## Finding the strain along [11-20] under uniaxial stress at which In3Ni2 (P-3m1) attains a chosen volume per atom

This section concerns the strain along [11-20] under uniaxial stress needed for the volume per atom of In3Ni2 (P-3m1) to reach 17.280 Å³, within a tolerance of 0.010 Å³. I ran r2SCAN+rVV10 calculations in the unnamed plane-wave code at successive settings. Calculations can be carried out only at the following settings: -1.6, -0.8, 0, +0.8 and +1.6 %.

The initial calculation at 0 % resulted in 17.353 Å³. It is known that stretching a crystal usually gives it more volume. As my value so far was too high, I moved to -0.8 %, where the calculation gave 17.299 Å³.

The last step moved in the right direction but not far enough, so I went on to -1.6 %, which gave 17.247 Å³. No available setting reached the target. The neighbouring settings -1.6 % and -0.8 % gave results on either side of 17.280 Å³, but neither fell within the tolerance. The closer of the two was -0.8 %, with 17.299 Å³, and a linear interpolation between them places the target at about -1.09 %.

Below, each of the runs described above appears in the order in which I performed it.

| strain (%) | volume per atom (Å³) |
|---|---|
| 0 | 17.353 |
| -0.8 | 17.299 |
| -1.6 | 17.247 |